The aim was to find the pressure that brings the volume per atom of NbMoN2 (P3m1) to 12.286 Å³, within 0.030 Å³. The calculations used PBEsol in Quantum ESPRESSO. Runs can be performed at 0, 4, 8 and 12 GPa, and at no other setting.

The initial run at 12 GPa resulted in 11.720 Å³. So far the result is too low. It is known that pressure lowers the volume per atom. The search therefore moves to 8 GPa. There the value is 11.899 Å³.

The last two runs define a straight line that meets the target at roughly -0.6 GPa. The nearest setting we could use was 0 GPa, and it gave 12.294 Å³. This meets the tolerance. In total, the search required three runs.